### Determination of the share of Si replaced by Ge that sets the density of SiSnC2 (R3m)

This search looks for the share of Si replaced by Ge that gives SiSnC2 (R3m) a density of 5.492 g/cm³, allowing 0.070 g/cm³. All runs are done in VASP with PBE. Runs are possible only at the following settings: 0, 33.3, 66.7 and 100 %.

At 100 %, the first calculation yields 6.235 g/cm³. Because the starting setting lies at the edge of the range and its result is too high, the remaining settings all lie on one side. Of these, 66.7 % is run next and yields 5.945 g/cm³. A straight line through the two latest results gives about 15 %. The nearest setting that can be used is 0 %. It gives 5.308 g/cm³. A straight line through the last two runs reaches the target at about 19 %. The nearest available setting is 33.3 %, which gives 5.636 g/cm³. Between 0 % and 33.3 % there is no further setting, and the target of 5.492 g/cm³ lies between their two results. Neither result is within the tolerance. The best available result is 5.636 g/cm³ for 33.3 %. A straight line through both results crosses 5.492 g/cm³ at about 19 %.

For reference, the runs described above are listed below in order of execution.

```
share replaced (%),density (g/cm³)
100,6.235
66.7,5.945
0,5.308
33.3,5.636
```